## Screening crystals of 5 elements for a chosen band gap

Task: among 13 crystals of 5 elements, find one whose band gap is 4.035 eV, within 0.100 eV. Candidates are computed one after another. We use PBEsol in CP2K 2026.2. Earlier calculations give the mean nearest-neighbour distance of each candidate. The table lists these values.

```json
[
  {"candidate": "BaSrZrTiO6", "structure": "Pmm2", "mean nearest-neighbour distance (Å)": 2.15},
  {"candidate": "Sr2Ti2Bi2OF2", "structure": "I4/mmm", "mean nearest-neighbour distance (Å)": 2.44},
  {"candidate": "Li6Zn2Pt6GeSn", "structure": "Fmm2", "mean nearest-neighbour distance (Å)": 2.61},
  {"candidate": "KH2Br2ClO", "structure": "Pc", "mean nearest-neighbour distance (Å)": 1.83},
  {"candidate": "Zn2CdHg2PbS6", "structure": "P1", "mean nearest-neighbour distance (Å)": 2.46},
  {"candidate": "BaSr2CdSiGe4", "structure": "Cm", "mean nearest-neighbour distance (Å)": 2.81},
  {"candidate": "HfAlGaMoO8", "structure": "Cm", "mean nearest-neighbour distance (Å)": 1.86},
  {"candidate": "KSrTaNbO6", "structure": "F-43m", "mean nearest-neighbour distance (Å)": 2.16},
  {"candidate": "Cs2K3NaTeO2", "structure": "P-4m2", "mean nearest-neighbour distance (Å)": 2.71},
  {"candidate": "KLaZrTiO6", "structure": "I-4", "mean nearest-neighbour distance (Å)": 2.10},
  {"candidate": "HfSi3GeSnN8", "structure": "Pm", "mean nearest-neighbour distance (Å)": 1.80},
  {"candidate": "Cs2AsPH4O8", "structure": "Pm", "mean nearest-neighbour distance (Å)": 1.49},
  {"candidate": "BaSrVGaO6", "structure": "F-43m", "mean nearest-neighbour distance (Å)": 2.08}
]
```

The choice rests on earlier results for crystals of 5 elements. There, a larger mean nearest-neighbour distance mostly comes with a smaller band gap.

1. The first calculation is for KSrTaNbO6. It yields 0.000 eV.
2. This is too low. So a crystal with a smaller mean nearest-neighbour distance comes next. That is Cs2AsPH4O8, with a mean nearest-neighbour distance of 1.49 Å. It gives 4.088 eV.

This crystal fits. The search is complete after two runs.